Here the task is to find which share of S replaced by Se gives Cu2HgSiS4 (I-42m) a lattice parameter c of 11.04 Å, within 0.03 Å, and HSE06 calculations in the unnamed plane-wave code do the work. What we have to work with is a fixed set of settings, namely 0, 25, 50, 75 and 100 %.

Our opening run at 25 % yields 10.58 Å. That is too low, and from a single run we can't tell which way to move, so the second run goes at 0 %. It gives 10.43 Å. Since the value moved away from the target, we go to the other side, at 50 %, and the result is 10.73 Å. The step was in the right direction but too small. At 75 %, further on, we get 10.87 Å. We're heading in the right direction, just not far enough yet. Going on to 100 % gives 11.03 Å. That is within the tolerance of the target, so the search stops here.

If you want the whole sequence at a glance, every run so far is in the table below, in the order it was made.

| share replaced (%) | c (Å) |
|---|---|
| 25 | 10.58 |
| 0 | 10.43 |
| 50 | 10.73 |
| 75 | 10.87 |
| 100 | 11.03 |